**Search of crystals of space group I4/mmm that contain oxygen for a wanted density**

Among 16 crystals of space group I4/mmm that contain oxygen, which one reaches a density of 5.026 g/cm³, within 0.300 g/cm³? Candidates are calculated one by one with PBE in the unnamed plane-wave code.

The table lists the known mean atomic mass for each candidate.

```
candidate  mean atomic mass (u)
Ca3O                       34.1
GaO3                       29.4
O                          16.0
SrTa2O2                    96.3
Sb3O                       95.3
Cd2HgO3                    78.9
Cd3O                       88.3
PbO3                       63.8
MgHf2O2                    82.7
Ga2SnO3                    51.0
V2O5                       26.0
Ga2O3                      37.5
Bi2O                      144.7
La3O2                      89.7
Si2O                       24.1
Nb3Si2O                    58.5
```

For crystals of space group I4/mmm that contain oxygen, earlier results suggest that a higher mean atomic mass usually comes with a higher density, so the choice follows that trend. First up is Cd2HgO3, which gives 9.343 g/cm³. With the last result too high, V2O5 follows (mean atomic mass 26.0 u, which is lower), and it gives 2.774 g/cm³. Drawing a straight line through the last two points, the target sits near a mean atomic mass of 44.1 u. The closest remaining candidate is Ga2O3 at 37.5 u, which gives 4.705 g/cm³. With the last result too low, Ga2SnO3 follows (mean atomic mass 51.0 u, which is higher), and it gives 4.791 g/cm³. With that, the search is over, since this crystal meets the target within tolerance.